# Finding the share of As replaced by Sb at which AlGa3In2As6 (Cm) reaches a target mean nearest-neighbour distance

For AlGa3In2As6 (Cm), we look for the share of As replaced by Sb that brings the mean nearest-neighbour distance to 2.6146 Å, within 0.0100 Å. The runs are done with PBEsol in VASP. Runs can only be done at 0, 33.3, 50, 83.3 and 100 %. Nothing in between is available.

Starting at 100 %, the calculation returns 2.6752 Å. With the first run at an extreme setting giving too high a value, there was only one way to go, and 83.3 % was run next, giving 2.6194 Å. That is close enough to the target of 2.6146 Å, so the search stops here after two runs.